How to find the share of Sn replaced by V that gives SnSe2 (CdI2 type) a wanted maximum atomic spin moment

At which share of Sn replaced by V does the maximum atomic spin moment of SnSe2 (CdI2 type) reach 1.312 μB, within 0.010 μB? We answer this with calculations using r2SCAN+D3(BJ) in VASP 6.6.1. Runs are available at 25, 50, 75 and 100 % and at no other settings.

The first run, at 25 %, gives 1.531 μB.

The value from the first run, made at the end of the range, is too high. The remaining settings all lie on one side, so 50 % comes next. It yields 1.470 μB.

Since the last step helped but fell short, the next run is at 100 %, further along. It gives 1.313 μB.

This lies within the tolerance, so we are done.